To find the biaxial strain in the (001) plane at which TiV3O8 (Cm) had a mean nearest-neighbour distance of 1.8385 Å, within 0.0010 Å, a series of PET-OMat-S calculations was run in UPET. Runs were possible at -3.6, -2.4, -1.2 and 0 % and at no intermediate or further settings.

The search began at 0 %, which gave 1.8486 Å. Because stretching a crystal usually moves its atoms apart, and the value obtained so far was too high, the appropriate next setting was -2.4 %. It gave 1.8301 Å.

A straight line through the last two runs reached the target at about -1.3 %. The nearest available setting was -1.2 %, which gave 1.8391 Å. This was within the tolerance, and the search ended there.